Goal: the share of Rb replaced by Cs at which the density of RbAsO2 (Pbcm) reaches 4.35 g/cm³, within 0.02 g/cm³. Calculations with PBE+D3(BJ) in SIESTA answer this. Calculations can be run at 0, 25, 50, 75 and 100 % and at no other settings.

The first result, at 0 %, is 4.08 g/cm³. Result of the first run: too low, at the end of the range of settings. The search therefore continues on the one remaining side, with 50 %, which gives 4.30 g/cm³. The change went the right way but not far enough. Moving on to 75 % gives 4.41 g/cm³. Outcome: no suitable setting. The results for the neighbours 50 % and 75 % enclose 4.35 g/cm³, both outside the tolerance. 50 % is closest, giving 4.30 g/cm³. The line through both results meets the target at roughly 61 %.